S (C2/m): pressure required for a target lattice parameter a

The task is to find the pressure that brings the lattice parameter a of S (C2/m) to 10.1396 Å, within 0.0040 Å, with rev-vdW-DF2 calculations in VASP. Calculations are available only at 0, 2, 4 and 8 GPa.

The initial run at 0 GPa yields 10.5055 Å. It is known that pressure usually shortens the lattice parameters. As the current value is too high, the next run uses 4 GPa and gives 10.1376 Å. The result meets the target of 10.1396 Å within the tolerance, so the search stops here. Interpolation between the runs puts exactly 10.1396 Å at about 3.98 GPa.